# Minimum direct gap as a selection criterion for crystals that contain tantalum

Among 8 crystals that contain tantalum we look for a crystal whose minimum direct gap is 1.41 eV to within 0.10 eV. Each candidate is calculated separately with PBE, using GPAW.

Values of formation energy, known from earlier calculations, are as follows for each candidate.

| candidate | formation energy (eV/atom) |
|---|---|
| YTaO4 (I4_1md) | -3.172 |
| TaBiO4 (I4_1/a) | -2.151 |
| Sr2TaInO6 (P4/mmm) | -2.569 |
| ScTaPd2Ge2 (R3m) | -0.571 |
| TaNbCu2S6 (Pmc2_1) | -0.772 |
| TaIrO4 (P2_1/c) | -1.684 |
| TaCd2BiO6 (R-3) | -1.685 |
| MgHfTa2O8 (C2) | -2.928 |

For crystals that contain tantalum, earlier results suggest that a higher formation energy usually comes with a smaller minimum direct gap, so the choice follows that trend.

1. First, YTaO4 is calculated, with a minimum direct gap of 3.58 eV.
2. The value is too high. Moving to a higher formation energy, we calculate TaIrO4, whose formation energy is -1.684 eV/atom, and obtain 0.77 eV.
3. A straight line through the last two results puts the target at a formation energy of about -2.023 eV/atom. Of the remaining candidates, TaBiO4 (I4_1/a) comes nearest (-2.151 eV/atom) and gives 3.57 eV.
4. Joining the last two results by a straight line gives a formation energy of about -1.791 eV/atom for the target. Among those left, TaCd2BiO6 is closest, at -1.685 eV/atom, and it gives 1.96 eV.

In all, four runs were made, with 1.41 eV as the aim. The results and the guiding rule narrow the formation energy of the wanted crystal to the range from -1.685 eV/atom to -1.684 eV/atom. No candidate still untried lies in this range, so the search closes without a match. The best result was TaCd2BiO6's, at 1.96 eV.